# Search over biaxial strain in the (010) plane for a chosen volume per atom of In5As3P2 (Imm2)

This search looks for the biaxial strain in the (010) plane at which the volume per atom of In5As3P2 (Imm2) hits 27.50 Å³ to within 0.04 Å³, using GFN1-xTB as implemented in tblite 0.8.0. Only -0.75, 0, +0.75 and +1.5 % are available as settings for a run.

We start at 0 % and get 27.41 Å³.

The current result is too low. It helps to recall that stretching a crystal usually gives it more volume. Following that, we moved to +1.5 %, with a result of 27.83 Å³.

With the target bracketed by the runs at 0 % and +1.5 %, +0.75 % is the natural next choice. It gives 27.62 Å³.

We stop here with no setting that works. The results for 0 % and +0.75 % lie on either side of 27.50 Å³, and these two settings are next to each other, so there is nothing in between to try. Neither is within the tolerance. The closest is 0 %, giving 27.41 Å³, and a straight line between the two results crosses the target at about +0.32 %.

The table below collects every run mentioned so far, kept in the order it was carried out.

```json
[
  {"strain (%)": 0, "volume per atom (Å³)": 27.41},
  {"strain (%)": 1.5, "volume per atom (Å³)": 27.83},
  {"strain (%)": 0.75, "volume per atom (Å³)": 27.62}
]
```